Aim of this experiment: find, among 14 crystals of space group C2/m, one with a Young's modulus of 323.1 GPa (tolerance 10.0 GPa). Method: PET-OMat-S in UPET, one candidate after the other.

Earlier calculations already give the mean nearest-neighbour distance for every candidate. These values are collected in the following table.

| candidate | mean nearest-neighbour distance (Å) |
|---|---|
| Ti4ZnAu | 2.81 |
| ZnNiPt2 | 2.66 |
| W6C5 | 2.16 |
| YSc2N3 | 2.29 |
| Ti5SnN6 | 2.15 |
| NbCr3C4 | 2.00 |
| Sc7AlN8 | 2.21 |
| Mn2Al6Cu3Re | 2.58 |
| NiPtRu2 | 2.62 |
| Cu3Ir | 2.59 |
| Ge5Pb | 2.55 |
| Ni7RuSi4 | 2.34 |
| ZrTi5N6 | 2.11 |
| Ag3Mo5 | 2.60 |

For crystals of space group C2/m, earlier results indicate that the Young's modulus is mostly lower when the mean nearest-neighbour distance is larger. The next candidate is chosen with this in mind.

We begin with ZrTi5N6. Result: 369.8 GPa. The value exceeds the target. A candidate with a larger mean nearest-neighbour distance is Sc7AlN8 (2.21 Å), and its result is 351.3 GPa. A straight line through the last two results puts the target at a mean nearest-neighbour distance of about 2.36 Å. Of the remaining candidates, Ni7RuSi4 (2.34 Å) comes nearest. It gives 195.9 GPa. Linear estimate from the last two points: a mean nearest-neighbour distance of about 2.23 Å. The closest remaining candidate is YSc2N3, at 2.29 Å, and it yields 319.7 GPa. The search is complete: this is the crystal we were after, found after four runs.